The aim is the biaxial strain in the (0001) plane at which CdTe (P3_121) has a mean nearest-neighbour distance of 2.888 Å, within 0.001 Å. Runs with PBE in GPAW 26.7.0 are used to find it. The available settings are limited to -1.5, -0.75, 0, +0.75 and +1.5 %.

The search starts at 0 %, which gives 2.881 Å. So far the value was too low. The next setting, +1.5 %, lies on the side indicated by the fact that stretching a crystal usually moves its atoms apart. Its result was 2.894 Å.

A linear estimate from the last two results puts the target near +0.81 %. The closest setting is +0.75 %, which gives 2.888 Å. This is within the tolerance. The search ends after three runs.